**Pressure required for a target lattice parameter a in In2SeS (R3m)**

For In2SeS (R3m), the pressure giving a lattice parameter a of 3.89 Å, within 0.01 Å, was sought. The runs used PBE+D3(BJ) in VASP 6.6.1. Runs were available for 0, 2, 4 and 6 GPa, and only for these.

Starting at 0 GPa, the calculation returned 3.96 Å.

The value so far was too high. Because pressure usually shortens the lattice parameters, the next run used 2 GPa, which gave 3.91 Å.

The last step went the right way but not far enough, so 4 GPa, further on, was run next. It gave 3.86 Å.

The closest result was 3.91 Å, obtained with 2 GPa. No setting fell within the tolerance: the neighbouring settings 2 GPa and 4 GPa gave results on either side of 3.89 Å, and a straight line between them reached it at about 2.8 GPa.